**Search over pressure for a specified minimum direct gap of BiFeO3 (R3c)**

This memo sets out a search for the pressure giving BiFeO3 (R3c) a minimum direct gap of 1.10 eV within 0.01 eV, using PBE calculations in Quantum ESPRESSO. Only the settings 0, 2, 4 and 8 GPa are available for calculation.

Starting at 0 GPa, the value obtained is 1.15 eV. Because the first setting was at the edge of the range and its value was too high, the remaining settings all lie in one direction. 2 GPa follows and returns 1.10 eV. The result is within tolerance of the target of 1.10 eV, and the search closes here.